## Finding the thickness of a film with (11-20) faces at which MgBe2As2 (P-3m1) reaches a given minimum direct gap

Consider MgBe2As2 (P-3m1). Calculations with LDA in VASP are used to find the thickness of a film with (11-20) faces at which its minimum direct gap equals 0.587 eV, to within 0.060 eV. The calculations were done on structures relaxed beforehand with a separate method, r2SCAN. The setting cannot be varied freely here, because results can be obtained at 3.8, 7.5, 11.3 and 15.1 Å and at no other values.

We begin at 11.3 Å and obtain 0.784 eV.

This is too high, and a single run does not tell us which way to go, so we make a second run at 15.1 Å. It gives 0.576 eV.

At 15.1 Å we obtain 0.576 eV, within the tolerance of the target, and the search is complete after two runs.